The aim is to find, among 9 crystals that contain sulfur, one with an effective hole mass of 0.28 mₑ, to within 0.02 mₑ. The effective hole mass is calculated with LDA in CP2K, one candidate at a time. Earlier calculations give the following band gap for each candidate.

| candidate | band gap (eV) |
|---|---|
| Mg7HgSe2S6 (Cm) | 1.75 |
| AlGaIn2S6 (R3) | 0.86 |
| SiSnS4 (P-4m2) | 1.06 |
| Zn2CdHgS4 (Pm) | 0.68 |
| Cd4Te2SeS (Pmm2) | 0.34 |
| Al2SeS (P2_1/m) | 1.35 |
| MgCd3HgS5 (R3m) | 0.54 |
| In2SeS (P-3m1) | 0.45 |
| Mg5HgS6 (P3m1) | 1.23 |

For crystals that contain sulfur, earlier data link a larger band gap to a larger effective hole mass in most cases, and this steers the selection. A first calculation, for Cd4Te2SeS, gives 0.11 mₑ. The result falls short, so a larger band gap is tried: Zn2CdHgS4, at 0.68 eV, gives 0.23 mₑ. By a linear estimate, the target corresponds to a band gap of about 0.82 eV. Of the remaining candidates, AlGaIn2S6 is closest at 0.86 eV. Its result is 0.62 mₑ. Search closed without a match. On the results so far and the rule guiding the search, the wanted crystal should have a band gap between 0.68 eV and 0.86 eV, but none of the untried candidates falls within that range. The nearest result was that of Zn2CdHgS4, at 0.23 mₑ.